Target in-plane stress for LaYAl2O6 (R32): scan of biaxial strain in the (0001) plane

At which biaxial strain in the (0001) plane does the in-plane stress of LaYAl2O6 (R32) reach -4.840 GPa within 0.900 GPa? Determined by calculations with PBE in VASP 6.6.1. Calculations can be run at -2, -1, +1 and +2 % and at no other settings.

At +1 %: 4.272 GPa. As more stretching needs more tensile stress, a value that is too high points to -1 %. That run gives -4.583 GPa. The search is complete after two runs, as this result lies within tolerance.